Target: a formation energy of -1.4192 eV/atom, within 0.0400 eV/atom. Candidates: 9 crystals that contain hydrogen. Method: r2SCAN+D4 in VASP, one calculation per candidate.

For every candidate, earlier calculations provide the volume per atom, listed below.

| candidate | structure | volume per atom (Å³) |
|---|---|---|
| CdH2O2 | P3m1 | 10.291 |
| NaHO | P2_1/m | 10.172 |
| CdH2O2 | P-3m1 | 9.794 |
| LiHF2 | R-3m | 8.168 |
| NaHO | R3m | 9.615 |
| Cd3H4O5 | P-3m1 | 10.509 |
| Mg3H4O5 | P-3m1 | 8.073 |
| NaHO | Pbcm | 9.293 |
| AgHF2 | R-3m | 13.721 |

Previous results for crystals that contain hydrogen point to a simple pattern. Where the volume per atom is larger, the formation energy is mostly higher as well, and the search follows that. For the first candidate, CdH2O2 (P3m1), the calculated formation energy is -0.9858 eV/atom. Above target. Next is LiHF2, chosen for its smaller volume per atom (8.168 Å³), and it gives -2.4943 eV/atom. Joining the last two results with a straight line suggests a volume per atom near 9.681 Å³. Among those left, NaHO (R3m) is nearest with 9.615 Å³. It comes out at -1.4421 eV/atom. This crystal meets the target, so the search is done.